Which of 10 crystals of space group I-4m2 has a maximum zone-centre phonon frequency without LO shift of 951 cm⁻¹, within 20 cm⁻¹? The maximum zone-centre phonon frequency without LO shift was calculated with r2SCAN+D3(BJ)-ATM in the unnamed code, one candidate at a time.

Earlier calculations give the following values of volume per atom for the candidates.

| candidate | volume per atom (Å³) |
|---|---|
| YTaSi2O8 | 10.95 |
| TiGeO4 | 10.92 |
| TiSnO4 | 12.55 |
| HfTiO4 | 12.64 |
| LuTaSi2O8 | 10.75 |
| SiGeSn2O8 | 10.94 |
| Zn2CdTe3 | 30.27 |
| Ti2SiGeO8 | 10.02 |
| Zr2SiGeO8 | 11.32 |
| TiSiO4 | 9.96 |

Earlier data on crystals of space group I-4m2 point the way here. Those with a larger volume per atom mostly show a lower maximum zone-centre phonon frequency without LO shift.

First in line is LuTaSi2O8. Its maximum zone-centre phonon frequency without LO shift is 1078 cm⁻¹. Above the target, so the search turns to a larger volume per atom. For HfTiO4, with a volume per atom of 12.64 Å³, the result is 688 cm⁻¹. A linear estimate from the last two results points to a volume per atom near 11.37 Å³. The closest remaining candidate is Zr2SiGeO8, at 11.32 Å³, which yields 980 cm⁻¹. That is too high, so a crystal with a larger volume per atom comes next: TiSnO4, with a volume per atom of 12.55 Å³. It gives 787 cm⁻¹. No match found. The guiding rule and the data gathered point to a volume per atom from 11.32 Å³ to 12.55 Å³, and none of the remaining candidates has one in that interval. Closest so far: Zr2SiGeO8, with 980 cm⁻¹.